## Crystals that contain selenium: selection by transverse speed of sound

Which of 12 crystals that contain selenium has a transverse speed of sound of 2.43 km/s, within 0.03 km/s? To answer this, the transverse speed of sound is calculated for one candidate at a time with PET-OMat-S in UPET.

Each candidate's volume per atom, from earlier calculations, appears in the table below.

```
candidate    structure  volume per atom (Å³)
BeCd4Te4Se         R3m                32.230
HgCdSe2           P3m1                30.384
Li6SeS2         I4/mmm                16.259
Zn2AlCuSe4       I-42m                22.883
Mg2Cd2TeSe3        R3m                30.130
Rb2Li2SeS         Pmm2                25.700
Na12Zn2SeS7       P3m1                22.328
MgSnTeSe           R3m                27.367
Sn2TeSe           R-3m                30.201
Mg3Zn3Se4S2      P-4m2                24.010
Pb5SeS4           Immm                27.668
Zn2HgSe3            P1                23.361
```

Earlier results for crystals that contain selenium show that those with a larger volume per atom mostly have a lower transverse speed of sound, and this guides the choice.

For the first candidate, Li6SeS2, the transverse speed of sound comes out as 3.74 km/s. Too high a result leads to Rb2Li2SeS, a candidate with a larger volume per atom (25.700 Å³). The calculation gives 2.14 km/s. A straight line through the last two results places the target at a volume per atom of about 23.989 Å³. Of the remaining candidates, Mg3Zn3Se4S2 comes closest (24.010 Å³), and it gives 2.42 km/s. That crystal meets the target of 2.43 km/s, and the search stops here.